Task: among 11 tellurium-doped crystals, find one with a substitution energy of 0.816 eV, within 0.050 eV. Method: rev-vdW-DF2. Program: VASP. One candidate per run.

For each candidate, earlier calculations provide the distance to the site's neighbours. These values are listed below.

| candidate | crystal structure | defect | mean distance to neighbours (Å) |
|---|---|---|---|
| PtSe2 | CdI2 type | Te-doped, cell of 27 atoms | 2.786 |
| BiSeI | Pnma | Te-doped, cell of 24 atoms | 3.147 |
| BiSI | Pnma | Te-doped, cell of 24 atoms | 3.138 |
| W3MoSe4S4 | Pmm2 | Te-doped, cell of 24 atoms | 2.710 |
| InBr | Cmcm | Te-doped, cell of 24 atoms | 3.132 |
| TaWSeS3 | P3m1 | Te-doped, cell of 36 atoms | 2.728 |
| Ga3InSe4 | P3m1 | Te-doped, cell of 32 atoms | 2.659 |
| W3MoSe8 | P-6m2 | Te-doped, cell of 36 atoms | 2.721 |
| HfS2 | CdI2 type | Te-doped, cell of 27 atoms | 2.863 |
| TaMo3Se8 | P-6m2 | Te-doped, cell of 36 atoms | 2.720 |
| WMoSe2S2 | P-6m2 | Te-doped, cell of 24 atoms | 2.710 |

Among tellurium-doped crystals, a larger distance to the site's neighbours mostly goes with a higher substitution energy, according to earlier results. We use this to choose the next candidate. Run 1 is for Te-doped BiSeI. It gives 1.829 eV. The result is too high. Next is a crystal with a smaller distance to the site's neighbours: Te-doped PtSe2, with 2.786 Å. It gives 1.482 eV. Above the target. Next candidate: Te-doped Ga3InSe4, with a smaller distance to the site's neighbours of 2.659 Å. Result: 0.515 eV. This is too low. The next choice is Te-doped W3MoSe8, whose distance to the site's neighbours is larger, at 2.721 Å. It gives 0.850 eV. This crystal is the one sought. The search ends.